At which biaxial strain in the (0001) plane does the mean nearest-neighbour distance of ZnBeSe2 (R3m) come to 2.2874 Å, to within 0.0005 Å? Calculations with WC in GPAW are used to find out. Only the settings 0, +0.5, +1 and +1.5 % can be run.

At 0 %, the calculated value is 2.2804 Å. Stretching a crystal usually moves its atoms apart, and the value so far is too low. The next run accordingly uses +1 % and yields 2.2875 Å. This meets the target of 2.2874 Å within the tolerance, and the search stops here. Interpolated between the calculated settings, the point at which the value equals 2.2874 Å lies at about +0.986 %.